We sought the biaxial strain in the (001) plane at which the volume per atom of Al6PN5 (Cm) reached 11.847 Å³ to within 0.020 Å³, using MACE-MPA-0 calculations in MACE 0.3.16. Runs were possible only at -3, -2, -1 and 0 %.

We started at 0 %, which gave 12.127 Å³. The value was too high. Since stretching a crystal usually gives it more volume, the next run used −2 %, which gave 11.838 Å³.

That result lay close enough to the target of 11.847 Å³, so no further runs were made. Between the runs, interpolation gave about −1.94 % for exactly 11.847 Å³.